**Adjusting the pressure to reach a required mean nearest-neighbour distance of Ni3P2O8 (P2_1/c)**

The question is at which pressure the mean nearest-neighbour distance of Ni3P2O8 (P2_1/c) reaches 1.6489 Å, within 0.0008 Å. This is answered by calculations with PBEsol in VASP 6.6.1. Only a fixed set of settings can be used for the runs, namely 0, 3, 6 and 9 GPa.

The initial run was done at 0 GPa and yields 1.6600 Å. The value so far is too high. Since pressure usually brings the atoms closer together, the next run uses 3 GPa, which gives 1.6542 Å.

A straight line through the last two runs reaches the target at about 5.7 GPa. The nearest available setting is 6 GPa, which gives 1.6488 Å. This falls within the tolerance, so the search is complete after three runs.